### Finding the pressure that gives HfSnSO2 (P4/mmm) a chosen mean nearest-neighbour distance

In this search, the setting that changes is the pressure, and the goal is a mean nearest-neighbour distance of 2.2989 Å for HfSnSO2 (P4/mmm), within 0.0020 Å. All runs use r2SCAN in GPAW 26.7.0. Only the following settings can be computed: 0, 2, 4 and 6 GPa.

The search opens at 0 GPa, with a result of 2.3203 Å. The value so far is too high. Since pressure usually brings the atoms closer together, the next setting to try is 4 GPa, on the side this points to. It gives 2.2991 Å. This is close enough to the target of 2.2989 Å, so the search stops after two runs.